PtGe (Pnma): the share of Pt replaced by Pd that gives a wanted lattice parameter c

Using VASP 6.6.1 and PBE, we sought the share of Pt replaced by Pd at which the lattice parameter c of PtGe (Pnma) comes to 6.269 Å, with a tolerance of 0.006 Å. We can run at 0, 25, 50, 75 and 100 % and at no other setting.

A first calculation at 25 % yields 6.214 Å. This falls short of the target, but a single run cannot show the direction. At 0 %, the second run yields 6.189 Å. From a straight line through the last two runs, the estimate is 80 %. The run at 75 %, nearest to it, gives 6.271 Å. That matches 6.269 Å within tolerance, so the search stops here, after three runs.